Which of the crystals of space group I-4 that contain oxygen has the wanted mean nearest-neighbour distance

The task is to find, among 12 crystals of space group I-4 that contain oxygen, one with a mean nearest-neighbour distance of 1.896 Å, within 0.020 Å. Candidates are calculated one by one with MACE-MPA-0 in MACE 0.3.16. Each candidate's mean atomic mass is already available. The table shows it:

| candidate | mean atomic mass (u) |
|---|---|
| AlNO4 | 17.5 |
| SrCaGaSbO6 | 41.5 |
| AgPbBO4 | 55.7 |
| SrCaHfRuO6 | 50.3 |
| SnSiO4 | 35.1 |
| TiSiO4 | 23.3 |
| SrCaHfIrO6 | 59.4 |
| ZrHfSn2O8 | 52.9 |
| NaLaZrHfO6 | 52.8 |
| Y2WSiO8 | 43.1 |
| LiMnPO4 | 22.4 |
| ScTaSi2O8 | 34.2 |

Earlier work on crystals of space group I-4 that contain oxygen links mean atomic mass to mean nearest-neighbour distance. A higher mean atomic mass mostly comes with a larger mean nearest-neighbour distance. The choice of candidates follows this. For the first candidate, NaLaZrHfO6, the mean nearest-neighbour distance is 2.180 Å. Since the result is too high, the next choice is SnSiO4, with a lower mean atomic mass of 35.1 u. The calculation gives 1.695 Å. By a linear estimate, the target corresponds to a mean atomic mass of about 42.4 u. Among those left, Y2WSiO8 (43.1 u) is closest. The calculation gives 1.852 Å. Since the result is too low, the next choice is SrCaHfRuO6, with a higher mean atomic mass of 50.3 u. The calculation gives 2.123 Å. The search ends without a match. The results so far and the search rule place the wanted mean atomic mass between 43.1 u and 50.3 u. None of the untried candidates falls in that range. The closest result was 1.852 Å, for Y2WSiO8.